Finding the pressure at which LuYAl2O6 (P4/mmm) has the wanted volume per atom

For LuYAl2O6 (P4/mmm), the task is to tune the pressure until the volume per atom is 9.793 Å³, within 0.010 Å³. Each setting is calculated with PBEsol in GPAW. The calculations can be done at 0, 1.5, 3, 4.5 and 6 GPa and at no other settings.

At 0 GPa, the starting point, the result is 9.920 Å³. Our current value was too high. Physics helps here: pressure lowers the volume per atom. That fixes the side of the next setting, 3 GPa, and the run there gave 9.787 Å³. This result is inside the tolerance, so the search is complete. Interpolated between the calculated points, the value 9.793 Å³ is reached at roughly 2.86 GPa.